**Screening crystals of space group P3m1 for a given lattice thermal conductivity at 300 K**

Among 14 crystals of space group P3m1, the search looks for a lattice thermal conductivity at 300 K of 30 W/(m K), allowing 2 W/(m K). Each candidate is calculated separately with PET-OMAD-S in UPET 0.3.1.

The candidates and their known mean atomic masses:

| candidate | mean atomic mass (u) |
|---|---|
| Al2GaAs3 | 58.1 |
| Al2GaSb3 | 81.5 |
| AlBN2 | 16.5 |
| Al2GaP3 | 36.1 |
| MgZnO2 | 30.4 |
| Zn6Te3Se2S | 80.4 |
| GaB2As3 | 52.7 |
| GaAlAs2 | 61.6 |
| Al2GaN3 | 27.6 |
| ZnCdO2 | 52.4 |
| In6SbAs4P | 95.1 |
| BeCd2Se3 | 78.5 |
| Cd2HgTe3 | 134.7 |
| Cd3HgTe4 | 131.0 |

Among crystals of space group P3m1, a higher mean atomic mass has mostly gone with a lower lattice thermal conductivity at 300 K in earlier results. The search uses this as a guide.

1. The search starts with GaB2As3, which gives 50 W/(m K).
2. Too high. A crystal with a higher mean atomic mass is chosen, BeCd2Se3 (78.5 u), and gives 3 W/(m K).
3. A straight line through the two latest results gives a mean atomic mass of about 63.7 u. GaAlAs2 comes nearest with 61.6 u, and its result is 30 W/(m K).

The search ends with this crystal.